## Biaxial strain in the (001) plane as a means of setting the in-plane stress of Ni4Hg3Sn3 (P2/m)

For Ni4Hg3Sn3 (P2/m), we seek the biaxial strain in the (001) plane that brings the in-plane stress to 1.295 GPa, allowing a deviation of 0.200 GPa. The values come from UPET calculations with PET-OMat-S. Calculations are available at -1.5, -0.75, +0.75 and +1.5 % and at no other settings.

A first calculation is made at −0.75 % and returns −1.012 GPa. The value so far is too low. Since more stretching needs more tensile stress, the next setting is +1.5 %, which gives 1.884 GPa. Drawing a straight line through the two latest points, one expects the target at roughly +1.04 %. At +0.75 %, the nearest setting available, the calculation gives 0.978 GPa. Although the results for the neighbouring settings +0.75 % and +1.5 % enclose the target of 1.295 GPa, both remain outside the tolerance. The best of them is +0.75 %, which gives 0.978 GPa. By linear interpolation the target would be reached at about +1.01 %.

Gathered here, in the order of their execution, are all the runs described in this section.

| strain (%) | in-plane stress (GPa) |
|---|---|
| −0.75 | −1.012 |
| 1.5 | 1.884 |
| 0.75 | 0.978 |